Sought is the biaxial strain in the (0001) plane at which ScGaCu2O4 (P-3m1) has a minimum direct gap of 3.688 eV (within 0.030 eV). Calculations with HSE06 in VASP are used for this. The crystal structures had been relaxed with PBE before these calculations. Runs can be performed at the following settings only: -3, -1.5, 0, +1.5 and +3 %.

The search is started at 0 %, where 3.403 eV results.

Too low a value is found, but one run does not show the direction. A second run at -3 % gives 3.675 eV. Since the tolerance is satisfied, the search stops at this point, after two runs.